**Finding the biaxial strain in the (001) plane at which ZrHfCl8 (P2) reaches the wanted volume per atom**

Using optB88-vdW in SIESTA, we search for the biaxial strain in the (001) plane at which the volume per atom of ZrHfCl8 (P2) equals 27.043 Å³ within 0.030 Å³. The available settings are limited to 0, +0.5, +1 and +1.5 %.

At 0 %, the first run gives 26.619 Å³.

The value so far is too low. Since stretching a crystal usually gives it more volume, the next run used +1 %, which gave 27.034 Å³. This is within tolerance of the target, so the search ends.